Using PET-OMAD-S in UPET, we look through 9 crystals of space group Cm one by one for a maximum zone-centre phonon frequency without LO shift of 755.27 cm⁻¹, within 30.00 cm⁻¹.

We already have the volumes per atom of all the candidates from earlier work:

| candidate | volume per atom (Å³) |
|---|---|
| ZnCdHgSe3 | 26.242 |
| ScGaInN3 | 13.617 |
| AlInBN3 | 10.629 |
| AlIn2BAs4 | 22.754 |
| Al2PN | 14.750 |
| AlGaIn4P6 | 23.592 |
| Si3Ge2PbC2 | 16.517 |
| ScAl2Ga3N6 | 11.510 |
| BiSbTe2S | 29.871 |

Earlier results for crystals of space group Cm show that those with a larger volume per atom mostly have a lower maximum zone-centre phonon frequency without LO shift, which guides the choice.

A first calculation, for ScGaInN3, yields a maximum zone-centre phonon frequency without LO shift of 661.16 cm⁻¹. Since the value is too low, a crystal with a smaller volume per atom comes next. That is ScAl2Ga3N6, at 11.510 Å³, and it yields 737.89 cm⁻¹. The result meets the target of 755.27 cm⁻¹, so this is the crystal we wanted.